# Formation energy as a selection criterion for crystals that contain tin

From a set of 12 crystals that contain tin, a crystal with a formation energy of -2.657 eV/atom, allowing a deviation of 0.100 eV/atom, is to be found. Each candidate is calculated individually in SevenNet 0.13.0 at the SevenNet-l3i5 level.

Earlier calculations provide the volume per atom for each candidate. These values are collected below.

```json
[
  {"candidate": "Mg2Sn3O8", "structure": "P6_3mc", "volume per atom (Å³)": 12.62},
  {"candidate": "HfSnO4", "structure": "C2/m", "volume per atom (Å³)": 14.20},
  {"candidate": "Cu7Ag2Sn2Sb", "structure": "P3m1", "volume per atom (Å³)": 15.85},
  {"candidate": "Sn2Pb3O7", "structure": "I4/mmm", "volume per atom (Å³)": 14.99},
  {"candidate": "Ti2SnPbS6", "structure": "P4/mmm", "volume per atom (Å³)": 21.70},
  {"candidate": "HfCu4SnO8", "structure": "P2/m", "volume per atom (Å³)": 11.87},
  {"candidate": "Sr2HfSnO6", "structure": "Fm-3m", "volume per atom (Å³)": 14.04},
  {"candidate": "Sn9C", "structure": "I-4", "volume per atom (Å³)": 31.17},
  {"candidate": "Hf2SiSnO8", "structure": "Imm2", "volume per atom (Å³)": 11.48},
  {"candidate": "GeSn2S3", "structure": "P-3m1", "volume per atom (Å³)": 23.40},
  {"candidate": "Ba4ZrTiSn2O12", "structure": "I4/mmm", "volume per atom (Å³)": 14.43},
  {"candidate": "HgSnPb4S6", "structure": "P-3m1", "volume per atom (Å³)": 25.84}
]
```

Among crystals that contain tin, earlier results show that the formation energy is mostly higher where the volume per atom is larger. The candidates are chosen with this in mind. A first calculation is made for Sr2HfSnO6, yielding -2.790 eV/atom. This result is below the target, so a crystal with a larger volume per atom is taken next: Ba4ZrTiSn2O12, whose volume per atom is 14.43 Å³. It gives -2.679 eV/atom. This crystal is therefore accepted as the one looked for, and the search is concluded.